Of 9 crystals that contain rhodium, I want the one whose minimum direct gap is 0.91 eV, within 0.02 eV. Calculations with PBE in SIESTA are done for one candidate at a time.

The mean atomic mass of each candidate is already known and is listed below.

| candidate | structure | mean atomic mass (u) |
|---|---|---|
| NaRhO2 | R-3m | 39.47 |
| RhAgO2 | R-3m | 60.69 |
| CuRhO2 | R-3m | 49.61 |
| Cs4CuRhC4 | P-3m1 | 74.61 |
| MgRh2O4 | spinel | 42.02 |
| Rh2O3 | R-3c | 50.76 |
| Cs4AgRhC4 | P-3m1 | 79.05 |
| Cs4AuRhC4 | P-3m1 | 87.96 |
| CaRh2O4 | spinel | 44.27 |

For crystals that contain rhodium, earlier results suggest that a higher mean atomic mass mostly goes with a smaller minimum direct gap, and the choice of candidates follows this. The calculation for NaRhO2, the first candidate, gives 1.31 eV. That is too high, so the next candidate should have a higher mean atomic mass: Cs4CuRhC4, with 74.61 u. It gives 1.00 eV. A linear estimate from the last two results gives a mean atomic mass of about 84.81 u. The closest remaining candidate is Cs4AuRhC4 (87.96 u). Its result is 0.92 eV. With this, the crystal that meets the target of 0.91 eV is found, and the search ends.